Search among 14 crystals of space group P4mm for a longitudinal speed of sound of 6.829 km/s, within 0.100 km/s. Each candidate is calculated separately with SevenNet-0, using SevenNet 0.13.0. Previous calculations provide the mean nearest-neighbour distance of all candidates. They are collected in the following table.

| candidate | mean nearest-neighbour distance (Å) |
|---|---|
| Sr2ZrHfO6 | 2.193 |
| HfTiPb2O6 | 2.061 |
| Sr2TiPbO6 | 2.090 |
| Ti2V2Mn2FeCo | 2.474 |
| Sr2ZrSnO6 | 2.211 |
| Mn3Ni2Pt3 | 2.536 |
| NiAgIr2 | 2.644 |
| Al5CoNi3Cu | 2.493 |
| ReMoO6 | 1.822 |
| TiTaCo9W | 2.526 |
| Co2CuPd | 2.497 |
| Co2NiAg | 2.472 |
| HfTi3CN3 | 2.108 |
| Nb2Cr2CN | 2.043 |

Within crystals of space group P4mm, earlier results show that candidates with a larger mean nearest-neighbour distance mostly have a lower longitudinal speed of sound. The next candidate is chosen accordingly.

1. The search begins with Sr2ZrSnO6, which gives 6.198 km/s.
2. Since the value is below the target, we move to a smaller mean nearest-neighbour distance and take Sr2TiPbO6, whose mean nearest-neighbour distance is 2.090 Å. The result is 4.813 km/s.
3. Sr2TiPbO6 breaks the rule of thumb: its result is further from the target. Other factors than the mean nearest-neighbour distance matter here. The search continues. Since the value is below the target, we move to a smaller mean nearest-neighbour distance and take Nb2Cr2CN, whose mean nearest-neighbour distance is 2.043 Å. The result is 6.769 km/s.

The result is within the tolerance, so this is the crystal that was looked for.